Mean nearest-neighbour distance of Si3Ge (Cm) as a function of strain along [100] under uniaxial stress

The strain along [100] under uniaxial stress required for Si3Ge (Cm) to have a mean nearest-neighbour distance of 2.363 Å, within a tolerance of 0.001 Å, is found through a series of PBEsol calculations in GPAW. Runs can be carried out at -0.5, 0, +0.5 and +1 %, and at no other setting.

At −0.5 %, the initial run gives 2.359 Å.

The value obtained so far is too low. Since stretching a crystal usually moves its atoms apart, the next run uses 0 %, which gives 2.363 Å. The target of 2.363 Å is thereby met within the tolerance, and the search ends after two runs.